The aim is to find, among 10 crystals of space group Pm, one with a mean nearest-neighbour distance of 2.0580 Å, give or take 0.0200 Å. Candidates are calculated one by one with PBEsol in VASP. Here is the mean atomic mass of every candidate, which is known beforehand.

| candidate | mean atomic mass (u) |
|---|---|
| Na2Sb2TeSe3 | 82 |
| K8SiSn3O12 | 37 |
| Ga3AlN4 | 37 |
| Ti3PdSi2Ge2 | 56 |
| ZrSnPb2O6 | 72 |
| GaIn3SbAs2P | 90 |
| Co2Ru2Si3Ge | 60 |
| K2NaTaNb2O9 | 41 |
| Mg2ZnCd5O8 | 50 |
| Mo2Sn2N5F5 | 42 |

Among crystals of space group Pm, a higher mean atomic mass has mostly gone with a larger mean nearest-neighbour distance in earlier results. That is used here to pick candidates.

The first candidate is Ga3AlN4, with a mean nearest-neighbour distance of 1.9216 Å. Too low, so the next pick has a higher mean atomic mass. That is Mo2Sn2N5F5, at 42 u, and it comes out at 1.9298 Å. That is too low, so a crystal with a higher mean atomic mass is next: Mg2ZnCd5O8, whose mean atomic mass is 50 u. It gives 2.0553 Å. That matches 2.0580 Å closely enough, so this crystal is the one.